Calculations with HSE06 in VASP 6.6.1 serve to find the thickness of a film with (110) faces at which the ionisation energy of GaSb (zinc blende) equals 4.90 eV within 0.02 eV. The geometries come from an earlier relaxation with PBEsol. Calculations are available only at 4.3, 8.6, 13 and 17.3 Å.

The first run, at 13 Å, gives 4.85 eV.

Since the value is too low and one run leaves the direction open, the next run is at 8.6 Å, giving 4.89 eV. With this value inside the tolerance, no further runs are needed.